This search looks for the share of Mg replaced by Ca at which the band gap of MgSe (zinc blende) comes to 2.72 eV, within 0.06 eV. Each run uses PBEsol in VASP. Only the values 0, 16.7, 66.7, 83.3 and 100 % can be sampled in the calculations.

The search begins at 83.3 %, which gives 2.94 eV.

This is too high. One run does not show which way to go, so a second run is made at 100 %. It gives 3.12 eV.

From a straight line through the last two points, the target lies at about 63 %. The run at 66.7 % gives 2.86 eV.

The last step went the right way but not far enough. The next run is at 16.7 %, further on, and gives 2.55 eV.

We found no setting that fits. 16.7 % and 66.7 % are neighbouring settings, and their results bracket the target of 2.72 eV. Both fall outside the tolerance. 66.7 % gives the closest value, 2.86 eV. A straight line between the two results meets the target at about 44 %.